There are 14 crystals with the antifluorite structure to choose from, and the aim is a maximum zone-centre phonon frequency without LO shift of 153 cm⁻¹, within 7 cm⁻¹. Each candidate's maximum zone-centre phonon frequency without LO shift is computed separately at the r2SCAN level in VASP.

For each candidate the bulk modulus has been computed before, and the results are set out here.

| candidate | bulk modulus (GPa) |
|---|---|
| Al2Cu | 107 |
| Rb2O | 28 |
| Al2Au | 119 |
| Cd2C | 97 |
| Ga2Pt | 136 |
| In2Pd | 90 |
| Mg2Cu | 49 |
| Al2Pd | 121 |
| Ir2P | 303 |
| Ga2Pd | 111 |
| Be2C | 204 |
| In2Au | 69 |
| Mg2Si | 59 |
| Pd2Si | 176 |

In earlier results for crystals with the antifluorite structure, the bulk moduli and maximum zone-centre phonon frequencies without LO shift have mostly risen together, a higher bulk modulus usually meaning a higher maximum zone-centre phonon frequency without LO shift. The selection follows this pattern.

First in line is Pd2Si, with a calculated maximum zone-centre phonon frequency without LO shift of 318 cm⁻¹. Being too high, the result points towards a lower bulk modulus. The choice falls on In2Pd (90 GPa), which gives 151 cm⁻¹. The target of 153 cm⁻¹ is matched to within the tolerance, and the search among the crystals stops here.